At which share of Br replaced by Cl does the formation energy of Cs4NbBiBr12 (R-3m) reach -1.4089 eV/atom, to within 0.0100 eV/atom? Calculations with PBE in the unnamed plane-wave code can answer that. The search is confined to 0, 25, 66.7, 75 and 100 %, as these are the only settings at which runs can be made.

The search opens at 75 %, with a result of -1.5783 eV/atom.
With the value too low and no direction yet known, the next calculation goes to 25 %. It returns -1.4641 eV/atom.
Drawing a straight line through the last two results points to roughly 0.8 %. The closest setting on offer, 0 %, yields -1.4115 eV/atom.
With that, the target of -1.4089 eV/atom is met within the tolerance after three runs.